Suppose we need a mean nearest-neighbour distance of 2.280 Å, within 0.010 Å, and have 12 crystals of space group R-3m that contain nitrogen to choose from. Using optB88-vdW in CP2K 2026.2, we calculate the mean nearest-neighbour distance of one candidate after another. The mean atomic mass of every candidate is already known:

```
candidate  mean atomic mass (u)
GaAlN2                    31.18
Sr2N                      63.08
ZrTiN2                    41.78
HfGeN2                    69.78
HfTi3N4                   47.26
ZrTi3N4                   36.36
ScInN2                    46.95
Sc3AlN4                   27.23
ZrNCl                     46.89
YGaN2                     46.66
ZrGeN2                    47.97
CdCN2                     38.11
```

We can use a trend from earlier results: in crystals of space group R-3m that contain nitrogen, a higher mean atomic mass usually comes with a larger mean nearest-neighbour distance.

We start with Sc3AlN4. Its mean nearest-neighbour distance comes out as 2.190 Å. Since the value is too low, the next candidate has a higher mean atomic mass: GaAlN2 with 31.18 u, giving 2.072 Å. The result for GaAlN2 moved away from the target, against the rule of thumb, so mean atomic mass is not all that counts. We continue the search. Since the value is too low, the next candidate has a higher mean atomic mass: ZrTiN2 with 41.78 u, giving 2.192 Å. From the last two results, a linear estimate gives a mean atomic mass of about 49.55 u. We take ZrGeN2, the nearest remaining crystal at 47.97 u, and get 2.313 Å. A linear estimate from the last two results points to a mean atomic mass near 46.28 u. The closest remaining candidate is YGaN2, at 46.66 u, which gives 2.282 Å. The answer is YGaN2, with 2.282 Å.